The goal was to identify which of 13 crystals that contain silicon has a density of 10.1 g/cm³ to within 0.2 g/cm³. For this purpose, the density was calculated with LDA in VASP, one candidate after another.

As a guide to the search, the table below lists the mean atomic mass of each candidate, which is already known.

| candidate | structure | mean atomic mass (u) |
|---|---|---|
| RuSi | P2_13 | 64.58 |
| TaWSiN | Pmm2 | 101.72 |
| W2MoSi5Ge | Fmm2 | 75.19 |
| SiPbO4 | Pmn2_1 | 49.88 |
| Co3NiSi8 | Cmmm | 38.35 |
| ZrSi | Cmmm | 59.65 |
| TaVSiC | R3m | 68.00 |
| ZrHfSiO6 | P2 | 43.75 |
| Zr2NiRuSi2 | R-3m | 66.40 |
| PdIrSi2 | Pmc2_1 | 88.70 |
| VW2MoSi8 | P4/mmm | 61.60 |
| Ti2Ni2SiGe | Pmn2_1 | 52.31 |
| Pd2Si | antifluorite | 80.31 |

Earlier results for crystals that contain silicon link a higher mean atomic mass to a higher density in most cases, and this tendency served as a guide in choosing among them.

1. For the first candidate, ZrHfSiO6, we obtain a density of 3.6 g/cm³.
2. The value falls short of the target, and we therefore selected PdIrSi2, whose mean atomic mass of 88.70 u is higher. Its calculation gives 10.4 g/cm³.
3. A straight line through the last two results puts the target at a mean atomic mass of about 86.72 u. Of those left, Pd2Si comes nearest (80.31 u), and it gives 9.0 g/cm³.

The search does not yield a crystal with the desired properties. On the basis of the results already in hand and the rule that directed the choice of candidates, such a crystal would have a mean atomic mass from 80.31 u to 88.70 u, but none of the untried candidates lies in this range. The nearest approach to it came from PdIrSi2, with 10.4 g/cm³.